Which of 12 films with (11-20) faces has a surface energy of 0.41 J/m², within 0.08 J/m²? We calculate the surface energy one candidate at a time with PBE in VASP 6.6.1.

For each candidate, we already know the mean nearest-neighbour distance from previous calculations. The table collects these values.

| candidate | crystal structure | film | mean nearest-neighbour distance (Å) |
|---|---|---|---|
| GaInCu2O4(11-20) | P-3m1 | 6.4 Å | 1.889 |
| PdPtTe2(11-20) | R3m | 6.0 Å | 2.617 |
| CoRh(11-20) | WC type | 5.3 Å | 2.469 |
| NiPdBiSb(11-20) | P3m1 | 4.1 Å | 2.547 |
| Al2AsP(11-20) | P3m1 | 6.0 Å | 2.375 |
| MoP(11-20) | WC type | 4.9 Å | 2.411 |
| InAu2BiSb2(11-20) | R3m | 4.6 Å | 2.764 |
| ZrWC(11-20) | P3m1 | 6.3 Å | 2.105 |
| MgTe(11-20) | wurtzite | 6.9 Å | 2.759 |
| MgPbTeSe(11-20) | R3m | 6.4 Å | 2.752 |
| Al2Ga2AsP3(11-20) | R3m | 5.9 Å | 2.373 |
| WN(11-20) | WC type | 8.6 Å | 2.140 |

Earlier results for films with (11-20) faces show that those with a larger mean nearest-neighbour distance mostly have a lower surface energy. We use this to guide the choice.

1. Our first calculation, for GaInCu2O4(11-20), yields 0.60 J/m².
2. The result is too high. Next comes ZrWC(11-20), whose mean nearest-neighbour distance is larger at 2.105 Å, and it yields 2.64 J/m².
3. The result for ZrWC(11-20) moves away from the target, against the rule of thumb, so the mean nearest-neighbour distance does not decide everything. Since the value is too high, we try InAu2BiSb2(11-20), which has a larger mean nearest-neighbour distance (2.764 Å). It gives 0.25 J/m².
4. Fitting a straight line to the last two results gives about 2.720 Å for the mean nearest-neighbour distance. The closest candidate left is MgPbTeSe(11-20) (2.752 Å), which yields 0.43 J/m².

This is the crystal we look for, and no further candidates are needed.